Selection from crystals that contain platinum by density

Among 14 crystals that contain platinum, one with a density of 8.2 g/cm³ within 0.5 g/cm³ is searched for. Each candidate is calculated in turn with r2SCAN using VASP.

Each candidate is listed below together with its known mean atomic mass.

```
candidate    structure  mean atomic mass (u)
AlPt4             I4/m                 161.5
Hg2PdPt3Te6      P-3m1                 154.9
Pd3PtSi8         Pm-3m                  61.6
Ni2PtIrSi4          Pm                  77.1
PtGe2           P6/mmm                 113.4
Al5CuPt             Cm                  56.2
Co4NiCu2Pt        P2/m                  77.1
InCuPt2         P4/mmm                 142.1
Co2NiPt12         I4/m                 167.8
Mg2GaPt          F-43m                  78.4
Mn2Pd5Pt        P4/mmm                 104.6
AlPt3           I4/mcm                 153.1
Au4Pt            Im-3m                 196.6
Al2Pt9Ge         P-3m1                 156.9
```

Among crystals that contain platinum, a higher mean atomic mass has mostly been found together with a higher density in earlier calculations, and the search is guided accordingly.

1. For Mn2Pd5Pt, the first candidate, the density comes out as 11.7 g/cm³.
2. This is too high, so a crystal with a lower mean atomic mass is taken next: Pd3PtSi8, with 61.6 u. It gives 6.4 g/cm³.
3. Too low. A higher mean atomic mass is chosen next, that of Mg2GaPt (78.4 u), which yields 8.1 g/cm³.

With three runs made in total, this crystal is identified as the one sought.